### A search for a given Debye temperature among crystals that contain vanadium

We search 11 crystals that contain vanadium for a Debye temperature of 619.28 K, within 10.00 K, using PET-OMat-S calculations in UPET 0.3.1, one candidate after another.

For every candidate, the mean atomic mass is already available:

| candidate | structure | mean atomic mass (u) |
|---|---|---|
| VMoP2 | P3m1 | 52.21 |
| TiNbVSi6 | P2 | 40.03 |
| ZrVN2 | R-3m | 42.55 |
| VMoSi2Ge2 | Aem2 | 58.05 |
| VMoSi2C4 | P3m1 | 31.39 |
| VCoNi3Mo | C2 | 63.65 |
| V3Ir4W | Imm2 | 138.19 |
| TaVNi6 | Pmm2 | 73.01 |
| VNiIr2Si4 | P4/mmm | 75.80 |
| V2AlC | R3m | 35.22 |
| VGaGeC | P3m1 | 51.33 |

Earlier results for crystals that contain vanadium show that those with a higher mean atomic mass mostly have a lower Debye temperature, and this guides the choice.

Starting with V2AlC, the result is 725.07 K.

With the value above the target, VMoSi2Ge2 is chosen for its higher mean atomic mass of 58.05 u. It yields 581.45 K.

Taking a straight line through the last two points, the target falls at a mean atomic mass of about 52.04 u. Nearest among the rest is VMoP2 at 52.21 u, giving 625.36 K.

This crystal matches the target of 619.28 K within the tolerance, so it is the one we were looking for.